Here we look for a crystal with a volume per atom of 27.356 Å³, within 0.900 Å³, among 16 crystals that contain lithium. One candidate at a time is calculated with PBEsol using the unnamed plane-wave code.

Before starting, here is the mean atomic mass of each candidate, which is already known.

```
candidate       structure  mean atomic mass (u)
LiTaP3HO10             C2                    28
LiBF4                Cmcm                    16
Na3LiI4             Pm-3m                    73
LiIn2Ge           Heusler                    77
LiTaF3           P6_3/mmc                    49
LiIn2CuTe4            I-4                   101
LiCo2O3              C2/c                    29
LiGaSnS4              I-4                    46
LiNbBr3          P6_3/mmc                    68
LiGaO2               R-3m                    27
Li2YSbTe4            P2/m                    92
LiInSn       half-Heusler                    80
NaLiAl2Se4         C222_1                    50
NaLiCr2F8            Immm                    24
LiFe3          Cu3Au type                    44
Li2AlInSeS3            P1                    41
```

Here a trend helps: among crystals that contain lithium, a higher mean atomic mass mostly goes with a larger volume per atom, according to earlier results. This guides which candidate to try next.

First on the list is LiIn2CuTe4, which gives a volume per atom of 30.811 Å³.

Because the result is too high, we choose LiInSn, whose mean atomic mass of 80 u is lower. Its result is 22.214 Å³.

A straight line through the last two results puts the target at a mean atomic mass of about 93 u. Among the crystals left, Li2YSbTe4 comes nearest (92 u), and it gives 27.490 Å³.

Here we have found the crystal we wanted, after three runs.